In this example we search 12 crystals that contain dysprosium for one with a net spin moment per atom of 2.334 μB, within 0.070 μB. Each candidate's net spin moment per atom is calculated in turn with PBE in VASP 6.6.1.

Earlier calculations give the density of states near the Fermi level for every candidate, as shown here.

| candidate | structure | DOS within 0.2 eV of the Fermi level (states/eV per atom) |
|---|---|---|
| KDyS2 | R-3m | 1.20 |
| DyBi | NiAs type | 2.21 |
| BaSrDySbO6 | F-43m | 0.66 |
| NaDyS2 | R-3m | 1.18 |
| DyPtBi | half-Heusler | 2.69 |
| DyBi | CsCl type | 4.57 |
| DyCo2GeSn | I4mm | 1.61 |
| DyGa2 | P6/mmm | 3.65 |
| BaSrDyNbO6 | F-43m | 0.75 |
| DyAl2 | cubic Laves | 2.13 |
| SrCaDySbO6 | F-43m | 0.66 |
| SrDyMgSbO6 | F-43m | 0.61 |

For crystals that contain dysprosium, earlier results suggest that the net spin moment per atom is mostly larger where the density of states near the Fermi level is higher. This is our guide in choosing the next candidate.

1. We start with SrCaDySbO6, whose net spin moment per atom comes out as 0.500 μB.
2. The result is below the target, so the next candidate should have a higher density of states near the Fermi level. We choose DyBi (CsCl type), with 4.57 states/eV per atom, and get 2.289 μB.

This is within the tolerance, so this crystal is the one we were looking for.